# Finding the biaxial strain in the (0001) plane that gives KNbSe2 (P6_3/mmc) the wanted density

Task: find the biaxial strain in the (0001) plane at which the density of KNbSe2 (P6_3/mmc) reaches 5.71 g/cm³, within 0.01 g/cm³. Calculations use PBEsol in GPAW 26.7.0. Results can be obtained only for -3, -2, -1 and 0 %.

Start at 0 %. Result: 5.45 g/cm³. The last result was too low. The next step follows because stretching a crystal usually lowers its density. It is -1 %, which gives 5.53 g/cm³.

By a straight line through the last two results, the target lies at about -3.2 %. Closest setting: -3 %. It gives 5.70 g/cm³. That meets the target. -3 % gives 5.70 g/cm³. The search took three runs.